# Setting the volume per atom of TaAlPb2O6 (P4/mmm) through the biaxial strain in the (001) plane

Which biaxial strain in the (001) plane brings the volume per atom of TaAlPb2O6 (P4/mmm) to 12.01 Å³? We accept anything within 0.02 Å³. To find out, we run PET-OMAD-S+D3(BJ) in UPET 0.3.1. The catch is that runs exist for -1, -0.5, 0, +0.5 and +1 % and for nothing in between.

We start at 0 %. The result is 11.93 Å³. Right now we are too low. From physics, stretching a crystal usually gives it more volume. So the next run should use +1 %. That run gives 12.09 Å³. From a straight line through the last two runs, the target sits at roughly +0.50 %. Running at +0.5 %, the closest option, gives 12.01 Å³. This is close enough to 12.01 Å³. We are done, after three runs.